### A search among crystals of three elements for a given volume per atom

To find a crystal among 10 crystals of three elements whose volume per atom equals 14.30 Å³ within 0.70 Å³, we calculated the volume per atom candidate by candidate using PBE in the unnamed plane-wave code.

As a guide to the search, the table below lists the mean atomic mass of each candidate, which is already known.

```
candidate,structure,mean atomic mass (u)
TiWN,P-6m2,81.90
TaAl3O,R-3m,55.58
HgPt3Ru,P4mm,177.38
In3GeO2,P6mm,74.85
Zr2MnN2,R-3m,53.08
Al2Ga3Sb5,I-4m2,87.19
Cd3TeSe2,I4/mmm,103.80
TaNbO,Pmmn,96.62
Ta2AlN3,P3m1,71.82
SiBN2,P-3m1,16.73
```

The choice of candidates was guided by earlier results for crystals of three elements, in which a higher mean atomic mass mostly goes together with a larger volume per atom. We began with TaNbO, for which the calculation yields 18.75 Å³. As the value lies above the target, the search continued with Ta2AlN3, which has a lower mean atomic mass of 71.82 u and gives 12.47 Å³. A straight line through the last two results puts the target at a mean atomic mass of about 79.05 u. Of the candidates left, TiWN comes nearest, with 81.90 u. It gives 13.87 Å³. This candidate is accordingly the crystal in question, which brought the search to an end.